Setting the mean nearest-neighbour distance of AlN (wurtzite) by pressure

At which pressure does the mean nearest-neighbour distance of AlN (wurtzite) reach 1.887 Å, within 0.001 Å? MEAM calculations in LAMMPS answer this. The accessible settings are limited to 0, 2, 4 and 8 GPa.

The search starts at 8 GPa, which gives 1.873 Å. So far the result is too low. Because pressure usually brings the atoms closer together, the search moves to 2 GPa. The result there is 1.888 Å. This matches the target within the tolerance. The search ends here, after two runs.